Which of 14 crystals of space group Cmc2_1 reaches a band gap of 1.98 eV, to within 0.20 eV? Candidates are calculated in turn with rev-vdW-DF2 in VASP 6.6.1. Values of the mean nearest-neighbour distance, known from earlier calculations, are given for each candidate in the table below.

\begin{tabular}{lr}
\hline
candidate & mean nearest-neighbour distance (Å) \\
\hline
ZnSnO2 & 2.040 \\
CdSnO2 & 2.143 \\
MgGeO2 & 1.943 \\
SnS & 2.622 \\
GeSnS2 & 2.485 \\
SnSe & 2.754 \\
Ge4TeSe3 & 2.608 \\
ZrGeTe4 & 2.761 \\
SnO & 2.162 \\
SnTe & 2.953 \\
HCl & 1.317 \\
Ge4Se3S & 2.525 \\
BrF3 & 1.879 \\
AlHO2 & 1.451 \\
\hline
\end{tabular}

Among crystals of space group Cmc2_1, a larger mean nearest-neighbour distance mostly goes with a smaller band gap, according to earlier results. The search uses this trend to pick the next candidate.

First, SnO is calculated, giving a band gap of 1.33 eV.

With the result below the target, the search moves to a smaller mean nearest-neighbour distance and takes MgGeO2 (1.943 Å), which gives 1.84 eV.

This crystal is the one sought, which ends the search after two runs.